### Using share of Ti replaced by V to adjust the volume per atom of TiS2 (rutile)

Calculations with PBEsol in the unnamed code are used to answer one question: at which share of Ti replaced by V does TiS2 (rutile) reach a volume per atom of 18.4 Å³, within 0.1 Å³? The available settings are limited to 0, 25, 50, 75 and 100 %. Other settings cannot be computed.

The first run, at 75 %, gives 17.3 Å³. Too low. Since one run gives no direction, the next run is at 100 %, and it yields 16.7 Å³. A linear estimate from the last two runs puts the target at about 29 %. The closest setting we can use is 25 %, and it gives 18.4 Å³. This meets the target of 18.4 Å³ within the tolerance. The search took three runs.